At which thickness of a film with (110) faces does the mean nearest-neighbour distance of AlP (zinc blende) come to 2.333 Å, within 0.001 Å? We answer this with MACE-MPA-0 calculations in MACE. Runs are available at 3.9, 5.8, 7.8 and 9.7 Å and at no other setting.

Our first run uses 3.9 Å and returns 2.311 Å. With the first run at an end setting already too low, the search continues in the one direction left open. It tries 7.8 Å and obtains 2.333 Å. The value is close enough to the target, so the search concludes after two runs.